### Finding the pressure that gives TiAlIrRu (P4mm) the minimum optical phonon frequency we want

We want to find the pressure at which TiAlIrRu (P4mm) has a minimum optical phonon frequency of 149.8 cm⁻¹, give or take 0.5 cm⁻¹. To get there, we run PBEsol in Quantum ESPRESSO 7.5. Keep in mind that the choices are 0, 3, 6 and 9 GPa. We can't do a run at any other setting.

At 0 GPa, the result is 143.8 cm⁻¹.

Too low on the first try, and that was at the end of the range, so there is nothing further in that direction. We go to 6 GPa, which comes out at 150.1 cm⁻¹.

This result meets the target within the tolerance, and with two runs made, we're finished.

For the record, interpolation between the runs puts exactly 149.8 cm⁻¹ at about 5.71 GPa.